The task is to find the strain along [010] under uniaxial stress at which Na2TaNbO6 (Amm2) has a mean nearest-neighbour distance of 2.0346 Å, to within 0.0005 Å. The mean nearest-neighbour distance is calculated with MACE-MPA-0 in MACE 0.3.16. Calculations can only be carried out at the following settings: 0, +0.8, +1.6 and +2.4 %.

We start at +0.8 %. The result is 2.0419 Å. The value lies above the target, but from one run we cannot tell which way to move. A run at +2.4 % gives 2.0343 Å. No more runs are needed, since this result is within the tolerance of the target.